Identifying a crystal of specified density among crystals that contain tin

The question addressed is which of 14 crystals that contain tin reaches a density of 3.94 g/cm³, within 0.20 g/cm³. The density is obtained candidate by candidate from PBE calculations in GPAW.

Known values of the mean atomic mass are listed for each candidate in the table below.

```
candidate     structure  mean atomic mass (u)
MnSn2            I4/mcm                  97.5
Cd2SnTe3         I4/mmm                 121.1
ZnSnAsP             R3m                  72.5
Ge2Sn              Imma                  88.0
FeRu2Sn         Heusler                  94.2
Si5SnC6              Pm                  27.6
Mn3SnC            Pm-3m                  59.1
Cu7Ag2Sn2Bi        P3m1                  92.2
Si4GeSn3             R3                  67.6
GeSn2Pb           P-4m2                 129.3
BaTi2SnS6        P4/mmm                  54.4
GeSn              I-4m2                  95.7
Ag8SnSe6         Pmn2_1                  97.0
MgZn2CdSn2O8         Pm                  45.2
```

Earlier results for crystals that contain tin show that those with a higher mean atomic mass mostly have a higher density. This guides the choice of candidates.

The first candidate is Si4GeSn3, with a calculated density of 4.78 g/cm³. Since the result is too high, the search moves to a lower mean atomic mass. The candidate BaTi2SnS6, whose mean atomic mass is 54.4 u, gives 4.11 g/cm³. This crystal therefore meets the target of 3.94 g/cm³, and the search concludes after two runs.